Our goal here is a mean nearest-neighbour distance of 1.8221 Å for Al2GaInO6 (Cm), within 0.0009 Å. We vary the biaxial strain in the (010) plane and calculate each setting with SevenNet-0 in SevenNet 0.13.0. Here the calculations cover -3, -2, -1 and 0 % and no other settings.

The first run, at 0 %, gives 1.8388 Å. Right now we are too high. Here the physics helps: stretching a crystal usually moves its atoms apart. That points us to -1 %, which gives 1.8332 Å. Fitting a straight line to the last two results, we land at roughly -3.0 %. The closest setting is -3 %, and there we get 1.8217 Å. That falls inside the tolerance around the target, and we are done after three runs.